**Screening crystals of space group C2/m by formation energy**

I searched 16 crystals of space group C2/m for a formation energy of -1.099 eV/atom, allowing 0.080 eV/atom either way, calculating one candidate at a time with LDA in CP2K. Each candidate's mean nearest-neighbour distance is known from earlier calculations and is given in the following table.

```json
[
  {"candidate": "Ni2Cu3", "mean nearest-neighbour distance (Å)": 2.450},
  {"candidate": "Ga2Te2Se", "mean nearest-neighbour distance (Å)": 2.574},
  {"candidate": "GaIn2Se3", "mean nearest-neighbour distance (Å)": 2.564},
  {"candidate": "NaBiO3", "mean nearest-neighbour distance (Å)": 2.157},
  {"candidate": "Bi2Sb4Te3Se6", "mean nearest-neighbour distance (Å)": 2.875},
  {"candidate": "V2SeS", "mean nearest-neighbour distance (Å)": 2.340},
  {"candidate": "CdSnI2Br2", "mean nearest-neighbour distance (Å)": 2.876},
  {"candidate": "In4GeO8", "mean nearest-neighbour distance (Å)": 1.994},
  {"candidate": "Sc2Al2InN5", "mean nearest-neighbour distance (Å)": 2.101},
  {"candidate": "Y5InN6", "mean nearest-neighbour distance (Å)": 2.364},
  {"candidate": "GeSn2Se4", "mean nearest-neighbour distance (Å)": 2.722},
  {"candidate": "ScInO3", "mean nearest-neighbour distance (Å)": 2.034},
  {"candidate": "MoTeSe", "mean nearest-neighbour distance (Å)": 2.574},
  {"candidate": "Y2Sc3N5", "mean nearest-neighbour distance (Å)": 2.245},
  {"candidate": "Sn2TeSe3", "mean nearest-neighbour distance (Å)": 2.738},
  {"candidate": "VSnS4", "mean nearest-neighbour distance (Å)": 2.376}
]
```

The choice of candidates follows earlier results for crystals of space group C2/m: there, those whose mean nearest-neighbour distance is larger mostly have a formation energy that is higher as well. I started with Ni2Cu3, whose formation energy came out as 0.033 eV/atom. Since the result was too high, the next candidate needed a smaller mean nearest-neighbour distance. I chose ScInO3, with 2.034 Å, and got -2.792 eV/atom. The last two results place the target at a mean nearest-neighbour distance of about 2.283 Å on a straight line. Nearest among the remaining crystals is Y2Sc3N5 (2.245 Å), which gave -2.255 eV/atom. Too low. I picked Y5InN6 next, with a larger mean nearest-neighbour distance of 2.364 Å, and obtained -1.800 eV/atom. The value lies below the target, so I went on to VSnS4, whose mean nearest-neighbour distance is larger (2.376 Å). It gave -0.696 eV/atom. The search ended with no crystal found. From the rule I followed and the values collected so far, I expected the mean nearest-neighbour distance of the wanted crystal to fall between 2.364 Å and 2.376 Å. No candidate left untried has a mean nearest-neighbour distance in that interval. Of the crystals I did compute, VSnS4 came closest, with -0.696 eV/atom.